Searching crystals that contain selenium for a wanted minimum direct gap

There are 12 crystals that contain selenium to choose from. We look for one with a minimum direct gap of 2.32 eV, within 0.10 eV. The minimum direct gap is calculated with M06-SX in VASP 6.6.1, one candidate at a time. The atomic positions and cells had already been relaxed with r2SCAN.

Each candidate comes with a known mean atomic mass. Here are the values.

```
candidate            mean atomic mass (u)
In3AgSb2Se2 (P-4m2)                   107
Ga4SeC2S (I-4)                         52
Ag3SeNO3 (R3c)                         58
Al2Au2SeS3 (C2)                        78
Zn3HgTe2Se2 (P3m1)                    101
MgZn3Te2Se2 (P3m1)                     79
Zn3CdTe2Se2 (P3m1)                     90
In4SeC2S (I-4)                         74
Al3CuP2Se2 (P-4m2)                     46
Al4SeC2S (I-4)                         30
Na2Al2SeS3 (C2)                        34
Al2Ag2SeS3 (C2)                        56
```

The choice is guided by earlier results for crystals that contain selenium. In those, the mean atomic mass and the minimum direct gap mostly move in opposite directions. A higher mean atomic mass therefore points to a smaller minimum direct gap.

MgZn3Te2Se2 is calculated first. Its minimum direct gap is 1.53 eV. We are below the target. Next is Al2Ag2SeS3, with a lower mean atomic mass of 56 u. Its result is 3.12 eV. A linear estimate from the last two results points to a mean atomic mass near 68 u. The closest remaining candidate is In4SeC2S (74 u). The result is 1.41 eV. A straight line through the last two results puts the target at a mean atomic mass of about 64 u. Of the remaining candidates, Ag3SeNO3 comes nearest, with 58 u. It gives 2.36 eV. This is the crystal we were looking for. The search stops here.